Among 12 crystals that contain sulfur, which reaches a minimum direct gap of 0.44 eV to within 0.06 eV? Calculations with VASP 6.6.1 at the PBEsol level, one crystal at a time, decide it. Prior to these runs, each structure was relaxed with PBE. Candidates and their mean atomic mass, known beforehand:

\begin{tabular}{lrr}
\hline
candidate & structure & mean atomic mass (u) \\
\hline
AlGaIn2S6 & R3 & 51.87 \\
Na2S & Pnma & 26.01 \\
AgAu3S2 & C2/m & 127.15 \\
ZrSn3S8 & R-3m & 58.65 \\
RbAu3S2 & C2/m & 123.42 \\
ZnS & R3m & 48.72 \\
Rh2S3 & R-3c & 60.40 \\
Cd3SeS2 & P3m1 & 80.05 \\
KScTeS & R3m & 60.93 \\
HgPbSeS & P3m1 & 129.71 \\
MgZn2S3 & P3m1 & 41.87 \\
ZnBe3Te2S2 & R3m & 51.47 \\
\hline
\end{tabular}

Earlier results show that, for crystals that contain sulfur, the minimum direct gap is mostly smaller when the mean atomic mass is higher. This guides which candidate comes next.

Starting with RbAu3S2, the minimum direct gap comes out as 1.34 eV. Too high. Next is HgPbSeS, with the higher mean atomic mass of 129.71 u, giving 0.16 eV. The last two results, joined by a straight line, suggest a mean atomic mass of roughly 128.22 u. The remaining candidate nearest to it, AgAu3S2 at 127.15 u, yields 0.46 eV. This lies close enough to the target of 0.44 eV, which makes this crystal the answer.